At what pressure does the lattice thermal conductivity at 300 K of InCuO2 (R-3m) come to 26.52 W/(m K), within 0.10 W/(m K)? The runs below, done with PBEsol in VASP, answer this. Keep in mind that we can run it at 0, 3, 6 and 9 GPa, and at no other setting.

I started at 6 GPa, which gave 24.57 W/(m K).

This is below the target, but a single run doesn't show which way to move. A second run at 3 GPa gave 26.25 W/(m K).

That is an improvement, but not yet enough, so the next setting was 0 GPa, further in the same direction. It gave 26.51 W/(m K).

That meets the target within the tolerance, so there was no need to go further. In all, the search used three runs.

For reference, this is the full list of runs, in the same order as they were carried out.

| pressure (GPa) | lattice thermal conductivity at 300 K (W/(m K)) |
|---|---|
| 6 | 24.57 |
| 3 | 26.25 |
| 0 | 26.51 |